To find the pressure at which SrCaSn2O6 (Fm-3m) had a minimum direct gap of 1.703 eV, within 0.040 eV, a series of PBE calculations was run in Quantum ESPRESSO. These calculations were based on structures that had earlier been relaxed with r2SCAN. Only the settings 0, 2.5, 5 and 7.5 GPa were available for the runs.

The search began at 0 GPa, which gave 1.585 eV. At the outermost setting the value was too low. This left the settings on one side only, and of these 2.5 GPa was taken next. It gave 1.775 eV. Although the target of 1.703 eV fell between the results for the neighbouring settings 0 GPa and 2.5 GPa, both missed it by more than the tolerance. The best of them was 2.5 GPa, which gave 1.775 eV. A linear estimate put the target at about 1.6 GPa.